The question is which strain along [010] under uniaxial stress brings the volume per atom of HfTa2W2C5 (Imm2) to 11.267 Å³, with a tolerance of 0.010 Å³. It is answered with SevenNet-l3i5 calculations in SevenNet 0.13.0. The available settings are limited to -1.2, 0, +1.2 and +2.4 %.

The search begins at 0 %, which gives 11.191 Å³. The last result is too low. Given that stretching a crystal usually gives it more volume, the search moves to +1.2 %. This setting yields 11.263 Å³. This is within the tolerance, and the search ends here.